The task is to bring the transverse strain of SnC (P6_3mc) to 0.189 %, within 0.030 %, by changing the strain along [11-20] under uniaxial stress. Each run is a PBEsol calculation in GPAW. The available settings are -1.6, -0.8, +0.8 and +1.6 %. Runs at any other setting are not possible.

Our first calculation is at +1.6 %. It yields −0.345 %. The last run gives a value that is too low. The next setting follows from the fact that a crystal that is stretched in one direction usually shrinks across it. It is +0.8 %, and it gives −0.172 %. By a straight line through the last two runs, the target lies near −0.87 %. The nearest setting is −0.8 %. It yields 0.170 %. The result lies within the tolerance of the target value. We stop.